## Which of the films with (110) faces that contain oxygen reaches the wanted minimum direct gap?

Which of 9 films with (110) faces that contain oxygen has a minimum direct gap of 4.917 eV, within 0.100 eV? We calculate the minimum direct gap one candidate at a time with r2SCAN in VASP 6.6.1. The following table gives the mean nearest-neighbour distance of the candidates, taken from earlier calculations.

```
candidate     crystal structure    film  mean nearest-neighbour distance (Å)
Zn3SO2(110)              Cmc2_1  15.3 Å                                 2.02
LuPO4(110)             I4_1/amd   4.8 Å                                 1.66
HfSnO4(110)              I4_1md   4.8 Å                                 1.97
PbO2(110)                rutile  14.1 Å                                 2.14
Nb2O5(110)                 C2/m   3.7 Å                                 1.84
TiO2(110)                rutile  13.0 Å                                 1.87
BiVO4(110)             I4_1/amd   7.7 Å                                 1.82
TaAlO4(110)              I4_1md   6.9 Å                                 1.87
Li2SiO3(110)             Cmc2_1   4.6 Å                                 1.67
```

Earlier results for films with (110) faces that contain oxygen suggest a rule of thumb. If the mean nearest-neighbour distance is larger, the minimum direct gap is mostly smaller, and this steers the search.

For HfSnO4(110), the first candidate, we get 2.950 eV. Since the value is too low, we try BiVO4(110), which has a smaller mean nearest-neighbour distance (1.82 Å). It gives 2.424 eV. Contrary to the rule of thumb, the value for BiVO4(110) lies further off, so the mean nearest-neighbour distance is not the whole story. Since the value is too low, we try LuPO4(110), which has a smaller mean nearest-neighbour distance (1.66 Å). It gives 4.930 eV. So this crystal is the one we look for, found after three runs.